Which biaxial strain in the (001) plane gives ScInN2 (P-4m2) the mean nearest-neighbour distance we want

What biaxial strain in the (001) plane puts the mean nearest-neighbour distance of ScInN2 (P-4m2) at 2.1022 Å? Within 0.0008 Å is good enough. We try settings one by one with PBEsol in Quantum ESPRESSO 7.5. Runs are possible at -2, -1, 0, +1 and +2 %. That's the full list.

Start with +1 %. It comes out at 2.1107 Å. So far the value is too high. We know that stretching a crystal usually moves its atoms apart. So the next setting is 0 %. It gives 2.1066 Å.

Draw a straight line through the last two runs. It hits the target at about −1.1 %. The nearest setting we can use is −1 %. There we get 2.1024 Å. Close enough to 2.1022 Å. We can stop.